# Selecting from crystals of two elements by minimum optical phonon frequency

This workflow searches 10 crystals of two elements for one whose minimum optical phonon frequency equals 15.7 cm⁻¹ to within 3.0 cm⁻¹, calculating candidates one after another with PBE+D3(BJ) in Quantum ESPRESSO. Already known for every candidate, the mean atomic mass is given in the following table.

| candidate | structure | mean atomic mass (u) |
|---|---|---|
| CdBr2 | P6_3mc | 90.7 |
| ZnTe | wurtzite | 96.5 |
| CdF2 | fluorite | 50.1 |
| CdCl2 | P6_3mc | 61.1 |
| SbAs3 | Pm | 86.6 |
| CdI2 | P6_3mc | 122.1 |
| CdCl2 | fluorite | 61.1 |
| InTe | R3m | 121.2 |
| Bi2Te3 | R-3m | 160.2 |
| CdBr2 | R-3m | 90.7 |

In earlier results for crystals of two elements, crystals whose mean atomic mass is higher mostly have a minimum optical phonon frequency that is lower, which serves as a guide for the selection.

The first calculation, for CdCl2 (P6_3mc), yields 24.3 cm⁻¹. With the last result too high, SbAs3 is chosen next for its higher mean atomic mass of 86.6 u. Its calculation gives 62.7 cm⁻¹. For SbAs3 the value moved away from the target, which the rule of thumb did not predict. The mean atomic mass therefore does not decide the outcome alone, and the search continues. Since the result lies above the target, a crystal with a higher mean atomic mass is taken next: InTe, at 121.2 u, which gives 33.0 cm⁻¹. Since the result lies above the target, a crystal with a higher mean atomic mass is taken next: CdI2, at 122.1 u, which gives 16.6 cm⁻¹. With this value the crystal meets the requirement, and no further candidates need to be calculated.